# Controlling the volume per atom of Y2HfTiO7 (Cm) by pressure

The question is at which pressure the volume per atom of Y2HfTiO7 (Cm) reaches 12.656 Å³, within 0.050 Å³. Calculations with MACE-MPA-0 in MACE answer it. Calculations are available only at 0, 2.5, 5 and 10 GPa, so the answer must be chosen from these settings.

The first run, at 0 GPa, gives 13.039 Å³. It is known that pressure lowers the volume per atom. The present value is too high, so the search moves to 5 GPa and obtains 12.418 Å³. From a linear estimate based on the last two runs, the target should lie near 3.1 GPa. The run at 2.5 GPa, the nearest available setting, gives 12.645 Å³. With 12.645 Å³ at 2.5 GPa, the target of 12.656 Å³ is met after three runs.

A complete list of the runs, in the order they were made, appears in the table below.

```
pressure (GPa)  volume per atom (Å³)
0                             13.039
5                             12.418
2.5                           12.645
```